**Screening films with (010) faces that contain oxygen for a target ionisation energy**

To find a crystal among 8 films with (010) faces that contain oxygen whose ionisation energy equals 6.2 eV within 0.1 eV, we calculated the ionisation energy candidate by candidate using PBE in VASP 6.6.1.

The following table gives, for each candidate, the mean nearest-neighbour distance known from earlier calculations.

```
candidate       crystal structure    film  mean nearest-neighbour distance (Å)
Mg2CdO3(010)                 Immm   4.5 Å                                2.169
Li2TaNbO6(010)               Amm2   6.6 Å                                1.878
GeSnO4(010)              P2_12_12  10.2 Å                                1.883
TiTaO4(010)                  Cmmm   3.4 Å                                1.970
Li2ZrO3(010)                 C2/c   9.1 Å                                1.939
NbBiO4(010)                  P2/c  17.2 Å                                1.987
ZrO2(010)                  P2_1/c   5.2 Å                                1.985
CaTi2O5(010)                 Pmmn  17.6 Å                                1.889
```

Among films with (010) faces that contain oxygen, earlier results indicate that a larger mean nearest-neighbour distance is mostly accompanied by a lower ionisation energy. This relation was used to select the next candidate.

The search started with Li2TaNbO6(010), whose ionisation energy comes out as 7.8 eV. As the value lies above the target, the search continued with NbBiO4(010), which has a larger mean nearest-neighbour distance of 1.987 Å and gives 6.9 eV. The value exceeds the target, and we therefore selected Mg2CdO3(010), whose mean nearest-neighbour distance of 2.169 Å is larger. Its calculation gives 5.1 eV. With the aim of reaching 6.2 eV, the search was guided by a rule that, together with the values computed so far, narrows the mean nearest-neighbour distance of the wanted crystal to between 1.987 Å and 2.169 Å. Since no candidate left untried has a mean nearest-neighbour distance in this window, the search stops at this point. In three runs, the nearest value was 6.9 eV, found for NbBiO4(010).